**A target Young's modulus among crystals that contain hafnium**

One candidate at a time, the Young's modulus of 13 crystals that contain hafnium is calculated with PET-OMAD-S in UPET until one comes to 162 GPa within 10 GPa. The table sets out the mean nearest-neighbour distance of every candidate, as known from earlier calculations.

```
candidate      structure  mean nearest-neighbour distance (Å)
Zr2HfC2N            P3m1                               2.2838
ZrHf2CN2            P3m1                               2.2444
Hf2TiIrSi4            Pm                               2.5034
HfTi4CN4             R3m                               2.1319
HfAlIrRu           F-43m                               2.6937
HfCuAgHgS4           I-4                               2.3502
HfAgSn             P-62m                               2.7939
ZrHf4N5             R-3m                               2.2417
Zr4HfTi2NbSi8         Pm                               2.5426
Hf4TiTaNb2Si8       Cmmm                               2.6063
Hf4CuAu             C2/m                               2.8574
ZrHfTa2W2           Pmma                               2.8396
Zr2HfCN2              C2                               2.2663
```

Earlier results for crystals that contain hafnium show that those with a larger mean nearest-neighbour distance mostly have a lower Young's modulus, which guides the choice.

1. The first candidate is Hf4CuAu, with a Young's modulus of 125 GPa.
2. That is too low. The next candidate has a smaller mean nearest-neighbour distance: HfAgSn (2.7939 Å), which gives 77 GPa.
3. Contrary to the rule of thumb, the result for HfAgSn moves away from the target, so the mean nearest-neighbour distance is only a rough guide. The search continues. As the value is below the target, Hf4TiTaNb2Si8 is chosen next for its smaller mean nearest-neighbour distance of 2.6063 Å. It yields 125 GPa.
4. The straight line through the two latest results meets the target at a mean nearest-neighbour distance near 2.4617 Å. The next candidate, Hf2TiIrSi4 (2.5034 Å), returns 157 GPa.

That matches the target of 162 GPa within the tolerance, so this is the crystal looked for, found after four runs.